### A crystal with a chosen Fermi velocity among crystals of two elements

Among 12 crystals of two elements, we look for one with a Fermi velocity of 2.40 ×10⁵ m/s, within 0.30 ×10⁵ m/s. Each candidate is calculated in turn with RPBE in Quantum ESPRESSO 7.5. All structures were taken after a relaxation with PBE.

The table below gives the known mean atomic mass of every candidate.

| candidate | mean atomic mass (u) |
|---|---|
| Co2Cu (CdI2 type) | 60.5 |
| HfN (rock salt) | 96.2 |
| In2Cu (CdI2 type) | 97.7 |
| Si3C (P3m1) | 24.1 |
| VN (WC type) | 32.5 |
| ZrCu (Cmcm) | 77.4 |
| FeSe (NiAs type) | 67.4 |
| ScSb (rock salt) | 83.4 |
| Al2Cu (CdI2 type) | 39.2 |
| Ga2Cu (CdI2 type) | 67.7 |
| VN (NiAs type) | 32.5 |
| InSi (wurtzite) | 71.5 |

Earlier results for crystals of two elements show that those with a higher mean atomic mass mostly have a higher Fermi velocity. This guides the choice among the candidates.

The calculation for FeSe, the first candidate, gives 2.82 ×10⁵ m/s. The last value is too high. A lower mean atomic mass points to Co2Cu, at 60.5 u, which gives 4.13 ×10⁵ m/s. For Co2Cu the value went the wrong way, although the rule of thumb suggested otherwise. The mean atomic mass alone does not decide the outcome. Since the value exceeds the target, VN (WC type) follows, with a lower mean atomic mass of 32.5 u. It yields 2.41 ×10⁵ m/s. Its value matches the target of 2.40 ×10⁵ m/s within the tolerance, so this is the crystal the search looked for.